Target: a density of 9.336 g/cm³ ± 0.200 g/cm³, sought among 14 crystals of three elements. Each candidate is a separate PBEsol calculation in GPAW 26.7.0.

For reference, the mean atomic mass of every candidate is given below.

| candidate | structure | mean atomic mass (u) |
|---|---|---|
| Hf3InN4 | Pm-3m | 88.29 |
| AlInPt | half-Heusler | 112.29 |
| Sc2Ti2Se7 | C2/m | 67.13 |
| KAgI2 | P-3m1 | 100.19 |
| Nb2CuRu | P4/mmm | 87.61 |
| Co5CuAg2 | P3m1 | 71.74 |
| Na2SnCl6 | Fm-3m | 41.93 |
| TiVGe2 | Immm | 61.02 |
| CsAuSe | Cmcm | 136.28 |
| Al3Cu3Pt2 | P-6m2 | 82.72 |
| ZrSi3O8 | C222 | 25.29 |
| SrClF | P4/nmm | 47.36 |
| CsIF2 | R-3m | 74.45 |
| Zn2BeS3 | Imm2 | 39.33 |

For crystals of three elements, earlier results link a higher mean atomic mass to a higher density in most cases, so candidates were chosen with this in mind.

1. Starting with Nb2CuRu, the calculated density is 9.616 g/cm³.
2. To bring the value down, a candidate with a lower mean atomic mass is needed. Al3Cu3Pt2, whose mean atomic mass is 82.72 u, gives 9.360 g/cm³.

This crystal meets the target within the tolerance, and the search finished after two runs.